Here we have 14 point defects in crystals that contain indium, and we want the one whose substitution energy is 0.6 eV, give or take 0.1 eV. The substitution energy of each candidate gets calculated with PET-OMat-S in UPET 0.3.1, one after the other.

So we start from what earlier calculations give for the change in volume per atom of each candidate:

| candidate | crystal structure | defect | change in volume (%) |
|---|---|---|---|
| GaIn3O6 | R3 | Si-doped, cell of 40 atoms | -1.9 |
| In7Au4Sn | P-43m | Mg-doped, cell of 24 atoms | -0.8 |
| InNi6As | P4/mmm | Al-doped, cell of 32 atoms | -1.8 |
| Ba3In2O5F2 | I4/mmm | Cd-doped, cell of 24 atoms | 1.1 |
| GaIn2As2P | P3m1 | Pb-doped, cell of 24 atoms | 1.6 |
| AlInSbAs | R3m | P-doped, cell of 28 atoms | -0.9 |
| GaIn2P3 | I-4m2 | Cd-doped, −1% biaxial strain in the (001) plane, cell of 30 atoms | 0.8 |
| AlIn2As2P | P3m1 | Sn-doped, cell of 24 atoms | 0.6 |
| Ga3InP4 | R3m | Si-doped, +3% biaxial strain in the (0001) plane, cell of 32 atoms | -0.3 |
| AlIn2Sb2As | P3m1 | Zn-doped, cell of 24 atoms | -2.2 |
| InN | rock salt | Zr-doped, cell of 32 atoms | 0.3 |
| Ga3In3Sb2As4 | P3m1 | Se-doped, cell of 36 atoms | -0.4 |
| Ga4In3P7 | Cm | Pb-doped, cell of 28 atoms | 1.2 |
| AlIn4P5 | R3m | Cd-doped, cell of 30 atoms | 0.1 |

So for point defects in crystals that contain indium, earlier results say the change in volume per atom and the substitution energy mostly rise together. A larger change in volume per atom tends to mean a higher substitution energy, and we pick on that basis.

Our first calculation is for Cd-doped GaIn2P3, which comes to 0.9 eV.

The value is too high. A crystal with a smaller change in volume per atom is taken next, Sn-doped AlIn2As2P (0.6 %), and gives 0.6 eV.

So this is the crystal we were looking for.